## The share of Se replaced by S at which InCuSe2 (I-42d) has the wanted mean nearest-neighbour distance

The question is which share of Se replaced by S gives InCuSe2 (I-42d) a mean nearest-neighbour distance of 2.357 Å, to within 0.005 Å. I answered it with r2SCAN+D3(BJ) calculations in the unnamed code. Runs are only available at 0, 25, 50, 75 and 100 %.

A first run at 100 % gives 2.342 Å.

The value from the first run, at the edge of the available settings, is too low. That leaves one direction only, and 75 % gives 2.354 Å.

2.354 Å at 75 % is close enough to 2.357 Å. That took two runs.